# Electron affinity across films with (10-10) faces: finding a suitable candidate

Target: an electron affinity of 1.870 eV, within 0.100 eV. Candidates: 10 films with (10-10) faces. Method: LDA in Quantum ESPRESSO, one crystal per run. Before these calculations, all structures had been relaxed with PBE.

Previous calculations provide the band gap for every candidate:

```
candidate,crystal structure,film,band gap (eV)
MgZn3CdHgO6(10-10),–,"10 Å, Hg at the surface",1.18
ZnTe(10-10),–,"11 Å, Te at the surface",1.41
SiC(10-10),wurtzite,"21.4 Å, H-capped",2.34
CdTe(10-10),wurtzite,16.2 Å,0.88
CdPbTe2(10-10),R-3m,7.8 Å,0.71
Zn3CdO4(10-10),–,"11 Å, Cd at the surface",0.33
MgCd2O3(10-10),P-3m1,5.6 Å,0.66
LiCl(10-10),wurtzite,3.4 Å,5.89
Sc2GaN3(10-10),P-3m1,5.5 Å,1.95
MgZn3Cd2O6(10-10),–,"10 Å, Cd at the surface",1.06
```

Earlier results for films with (10-10) faces show that those with a larger band gap mostly have a smaller electron affinity. We use this to guide the choice of the next candidate.

We start with MgZn3Cd2O6(10-10). It gives 5.143 eV. That is above the target, so the next candidate should have a larger band gap: LiCl(10-10), whose band gap is 5.89 eV. It gives 1.927 eV. This crystal meets the target of 1.870 eV within the tolerance, so it is the one we were looking for, found after two runs.